Let's find a crystal among 9 crystals of space group C2/m whose formation energy is -1.6367 eV/atom, within 0.1000 eV/atom. We run VASP with LDA on one candidate at a time.

The table below gives the mean atomic mass of each candidate, which we know in advance.

```
candidate   mean atomic mass (u)
ZrHf2Se2S4                    82
TaMo7                        107
MgP2O6                        20
CoGeTe2                       97
Nb4ZnPt                      105
Ni2PdPtO4                     60
TaNbV2O8                      42
LiNbO3                        30
NiCu4                         63
```

We can use a trend from earlier results: among crystals of space group C2/m, the mean atomic mass and the formation energy mostly rise together. So when the formation energy should be higher, we pick a candidate whose mean atomic mass is higher.

The first candidate is MgP2O6, which gives -2.5623 eV/atom.

With the value below the target, TaNbV2O8 is tried next for its higher mean atomic mass of 42 u. The result is -2.9058 eV/atom.

With TaNbV2O8 we actually got further from the target, which the rule of thumb didn't predict. Clearly the mean atomic mass doesn't decide everything. As the result falls short of the target, ZrHf2Se2S4, with a higher mean atomic mass of 82 u, is calculated next and gives -1.5751 eV/atom.

This is the crystal we were looking for, so the search ends here.